Wanted is the biaxial strain in the (001) plane at which the volume per atom of Ti5NbC2N2 (C2) comes to 11.59 Å³, give or take 0.03 Å³. The answer comes from calculations with r2SCAN in VASP 6.6.1. Results can be obtained at -2, -1, 0, +1 and +2 % only.

The search starts at 0 %. The result is 11.76 Å³.
So far the value is too high. It is known that stretching a crystal usually gives it more volume. This points to -2 % as the next setting. The result is 11.45 Å³.
A linear estimate from the last two runs puts the target at about -1.1 %. The closest setting on offer is -1 %. It gives 11.60 Å³.
This matches the target of 11.59 Å³ within the tolerance. The search stops here.

The following table gives all runs in sequence.

```
strain (%)  volume per atom (Å³)
0                          11.76
-2                         11.45
-1                         11.60
```